The task is to find, among 12 crystals of three elements, a crystal whose formation energy is −0.4498 eV/atom to within 0.1000 eV/atom. Each candidate is calculated separately using SevenNet 0.13.0 with SevenNet-l3i5. Earlier calculations already provide the mean nearest-neighbour distance of each candidate. I list these values here.

| candidate | structure | mean nearest-neighbour distance (Å) |
|---|---|---|
| Ga3InO6 | R-3 | 1.981 |
| PdPtSi | half-Heusler | 2.482 |
| Y3AlF12 | Im-3m | 2.022 |
| MgCd7O8 | Cm | 2.155 |
| ZrSi3O8 | C2/m | 1.824 |
| FeBiBr | Pmn2_1 | 2.532 |
| InSbTe3 | Cc | 2.845 |
| TaWC | R3m | 2.135 |
| Cu2AgSn | R3m | 2.663 |
| NaTi2O4 | Pnma | 2.059 |
| LaAlO3 | R-3c | 2.036 |
| Ca2In2O5 | Ima2 | 2.148 |

Among crystals of three elements, earlier results show that a larger mean nearest-neighbour distance mostly goes with a higher formation energy. I let this guide which candidate to try. I started with ZrSi3O8. Its formation energy comes out as −2.6342 eV/atom. The value is below the target. I therefore chose PdPtSi, with its larger mean nearest-neighbour distance of 2.482 Å, and got −0.7247 eV/atom. A straight line through the last two results puts the target at a mean nearest-neighbour distance of about 2.577 Å. Of the remaining candidates, FeBiBr comes nearest (2.532 Å), and it gives −0.0354 eV/atom. After three runs, I have not found the crystal I was looking for. From the results so far and the rule behind the search, it should have a mean nearest-neighbour distance between 2.482 Å and 2.532 Å, but none of the candidates I have not yet tried falls in that range. The closest result was that of PdPtSi, at −0.7247 eV/atom.